We ask at which strain along [110] under uniaxial stress the density of YSc2InN4 (I-4m2) reaches 5.657 g/cm³, within 0.005 g/cm³, and answer this with PET-OMat-S calculations in UPET. Calculations are available only at the following settings: -1.6, -0.8, 0, +0.8 and +1.6 %.

A first calculation at -0.8 % gives a value of 5.712 g/cm³. The current value is too high, and the physics offers a clear guide here: stretching a crystal usually lowers its density. Following this, the search turns to +0.8 %, where the value is 5.660 g/cm³. This meets the target of 5.657 g/cm³ within the tolerance, which concludes the search after two runs.